Which strain along [001] under uniaxial stress gives VRuO4 (Cmmm) the wanted density of states at the Fermi level

Here is how I found the strain along [001] under uniaxial stress at which VRuO4 (Cmmm) has a density of states at the Fermi level of 0.696 states/eV per atom, to within 0.008 states/eV per atom. All runs were done with vdW-DF-cx in SIESTA 5.4.2. I should add that I can only run the calculations at -2.4, -1.2, 0, +1.2 and +2.4 % and at nothing in between.

The first setting was -1.2 %, with a result of 0.574 states/eV per atom. It was too low, and without a second point I had no idea which way to go, so I ran -2.4 % as well, giving 0.541 states/eV per atom.

On a straight line through the previous two points the target falls at about +3.2 %. Taking the nearest setting, +2.4 %, gave 0.701 states/eV per atom. Since this lies within the tolerance, the search was complete after three runs.